### Pressure as a control on the band gap of Al2O3 (R-3c)

We search for the pressure that brings the band gap of Al2O3 (R-3c) to 6.643 eV within 0.010 eV, using LDA in SIESTA. Runs are available at 0, 2, 4 and 6 GPa and at no other setting.

We start at 0 GPa and obtain 6.444 eV. The opening run at the edge of the range returns a value below the target. That leaves settings on one side only, and 4 GPa comes next, with a result of 6.641 eV. This is within the tolerance, so the search ends.